## Finding the biaxial strain in the (010) plane at which ZnGeN2 (Pna2_1) reaches a target volume per atom

Calculations with PBE in VASP 6.6.1 are used to find the biaxial strain in the (010) plane at which the volume per atom of ZnGeN2 (Pna2_1) equals 11.458 Å³ to within 0.030 Å³. Only the settings -2.4, -1.2, 0, +1.2 and +2.4 % were available for the runs.

Starting at +1.2 %, the calculation gives 11.937 Å³.

It is known that stretching a crystal usually gives it more volume. With the present value too high, the next run therefore uses 0 %, which yields 11.743 Å³.

A straight line through the last two runs reaches the target at about -1.8 %. The nearest available setting is -1.2 %, and it gives 11.559 Å³.

According to a linear estimate from the last two runs, the target lies near -1.9 %. The closest available setting, -2.4 %, gives 11.385 Å³.

The search ends without a match. Between -2.4 % and -1.2 %, which are neighbours among the available settings, the result passes the target of 11.458 Å³, yet both values stay outside the tolerance. Of the two, -2.4 % comes closest, at 11.385 Å³, and linear interpolation places the target near -1.9 %.